Here we look for a crystal with an ionisation energy of 7.764 eV, within 0.100 eV, among 13 films with (0001) faces. One candidate at a time is calculated with LDA using GPAW. Earlier calculations give the band gap of each candidate, listed in the table below.

| candidate | crystal structure | film | band gap (eV) |
|---|---|---|---|
| Si15P2N18(0001) | – | 7 Å, P at the surface | 1.433 |
| GeS2(0001) | P3_221 | 9.2 Å | 1.328 |
| Na3Bi(0001) | P6_3/mmc | 9.6 Å | 0.178 |
| In2O3(0001) | R-3c | 4.8 Å | 1.208 |
| GeO2(0001) | P3_221 | 9.4 Å | 2.985 |
| Al2O3(0001) | R-3c | 12.9 Å | 4.828 |
| ZnCd2Sn3O9(0001) | – | 15 Å, Zn at the surface | 1.576 |
| Si15As2N18(0001) | – | 7 Å, As at the surface | 1.177 |
| Sn(0001) | P6_3/mmc | 7.6 Å, H-capped | 0.174 |
| Ag3AuS2(0001) | R32 | 5.5 Å | 0.331 |
| SiSn(0001) | R-3m | 6.9 Å, H-capped | 0.693 |
| Ga2O3(0001) | R-3c | 6.7 Å | 3.144 |
| LuOF(0001) | R-3m | 12.4 Å | 4.567 |

Earlier results for films with (0001) faces show that those with a larger band gap mostly have a higher ionisation energy. We can use this to guide the choice.

First on the list is In2O3(0001), which gives an ionisation energy of 5.837 eV. That falls short, so the next candidate is Ga2O3(0001), with a larger band gap of 3.144 eV. Its result is 7.743 eV. Here we have found the crystal we wanted, after two runs.